Target: an ionisation energy of 4.9 eV, with a tolerance of 0.1 eV. Candidates: 14 films that contain selenium. Each is calculated in turn with r2SCAN+D3(BJ) in the unnamed plane-wave code. From earlier calculations, the mean nearest-neighbour distance of each candidate is already known:

| candidate | crystal structure | film | mean nearest-neighbour distance (Å) |
|---|---|---|---|
| InCuSe2(110) | I-42d | 10.2 Å | 2.42 |
| Ag2SnSeS2(100) | Cmc2_1 | 18.3 Å | 2.44 |
| Zn2BeTeSe2(11-20) | P3m1 | 6.0 Å | 2.32 |
| Ag2SeO4(001) | Fddd | 12.5 Å | 1.86 |
| Zn2SeS(11-20) | P3m1 | 3.9 Å | 2.28 |
| Si5Se2O8(10-10) | – | 7 Å, Se at the surface | 1.73 |
| SrAgBiSe3(010) | P2_1/m | 6.3 Å | 2.72 |
| Sr5TeSe4(001) | I4/m | 6.3 Å | 3.09 |
| ZnCdSeS(11-20) | R3m | 12.0 Å | 2.40 |
| BaSe2(010) | C2/c | 12.0 Å | 2.69 |
| Zn4CdTe4Se(100) | Imm2 | 6.4 Å | 2.54 |
| Sc4Se2SO3(100) | C2 | 4.4 Å | 2.17 |
| NaAuSe(11-20) | P6_3/mmc | 8.8 Å | 2.60 |
| Ag2HgGeSe4(100) | I-42m | 8.8 Å | 2.45 |

For films that contain selenium, earlier results show that the ionisation energy is mostly lower where the mean nearest-neighbour distance is larger. We let this guide the search.

1. First up is Si5Se2O8(10-10), which gives 6.4 eV.
2. That result is too high, so a crystal with a larger mean nearest-neighbour distance comes next: Zn4CdTe4Se(100), whose mean nearest-neighbour distance is 2.54 Å. It gives 5.5 eV.
3. Following a straight line through the last two points, we look for a mean nearest-neighbour distance near 3.08 Å. That leads to Sr5TeSe4(001) (3.09 Å), with a result of 4.8 eV.

This crystal meets the target, and the search ends after three runs.